A screen of silicon vacancies for a target defect formation energy

The target is a defect formation energy of 11.6 eV, within 0.5 eV. The candidates are 10 silicon vacancies. One candidate at a time is calculated with PBEsol in VASP. The following table shows the outward shift of the neighbours for each candidate. The values come from earlier calculations.

| candidate | crystal structure | defect | mean outward shift of neighbours (Å) |
|---|---|---|---|
| Si5GeN8 | Cc | Si vacancy (site 4 of 5), cell of 27 atoms | 0.13 |
| Hf5Si2C3 | R-3m | Si vacancy, cell of 29 atoms | -0.02 |
| WMoSi4 | Cmmm | Si vacancy (next to 2 Mo, 5 Si and 3 W), cell of 35 atoms | -0.03 |
| Al2SiO5 | P-1 | Si vacancy (site 1 of 2), cell of 31 atoms | 0.16 |
| BeSiN2 | I-42d | Si vacancy, cell of 31 atoms | 0.65 |
| Si9Ge | R3m | Si vacancy (site 9 of 9), cell of 29 atoms | -0.32 |
| TiNiSi4 | R-3m | Si vacancy (10-fold site), cell of 23 atoms | -0.05 |
| Si5Sn3 | P3m1 | Si vacancy (site 4 of 5), cell of 31 atoms | -0.48 |
| W3MoSi7Ge | Pm | Si vacancy (site 2 of 7), cell of 23 atoms | -0.03 |
| SiO2 | I4_1/amd | Si vacancy, cell of 29 atoms | 0.14 |

Among silicon vacancies, a larger outward shift of the neighbours mostly goes with a higher defect formation energy. This rule comes from earlier results. It is used to pick the next candidate.

The first candidate is the Si vacancy in Al2SiO5. Its defect formation energy comes out as 15.2 eV. This is above the target. The next candidate should have a smaller outward shift of the neighbours. The choice is the Si vacancy in WMoSi4 (-0.03 Å), which gives 3.1 eV. If the last two results are joined by a straight line, the target corresponds to an outward shift of the neighbours of roughly 0.10 Å. Among those not yet calculated, the Si vacancy in Si5GeN8 (0.13 Å) is nearest, and the result is 11.9 eV. This crystal is the one that was looked for.